Using PBEsol in VASP, runs on Ir (fcc) are made at several values of biaxial strain in the (001) plane until the Drude plasma energy comes to 10.922 eV, within 0.040 eV. The accessible settings are limited to -3, -1.5, 0, +1.5 and +3 %, and the answer is therefore confined to these values.

At +1.5 %, the result was 10.502 eV. As the value is too low and the direction is not yet known, a second point was calculated at +3 %. The result was 10.300 eV. A straight line through the last two runs reaches the target at about -1.6 %. The nearest available setting, -1.5 %, gave 10.913 eV. This result falls within the accepted tolerance around the target of 10.922 eV. No further setting was tested.